**Search among crystals of space group Pmc2_1 for a target volume per atom**

I looked among 8 crystals of space group Pmc2_1 for a volume per atom of 10.82 Å³, within 0.40 Å³. The volume per atom was calculated for one candidate after another, with PBE+U in VASP 6.6.1.

For all candidates, the mean atomic mass was known beforehand. It is listed here.

```
candidate   mean atomic mass (u)
CsVF5                         40
Eu2Zn3Si                      88
Eu2Zn3Ge                      95
BaSrGd4O8                     70
RbNb2CrO7                     40
CoNi3Ge2O8                    36
Eu2Zn3Sn                     103
KV2BiO7                       42
```

I relied on a trend seen in earlier results for crystals of space group Pmc2_1: where the mean atomic mass is higher, the volume per atom is mostly larger as well. I started with KV2BiO7, which gives 13.56 Å³. Too high, so I looked for a lower mean atomic mass and took CoNi3Ge2O8 (36 u). The result is 11.08 Å³. This crystal meets the target of 10.82 Å³, and I ended the search here.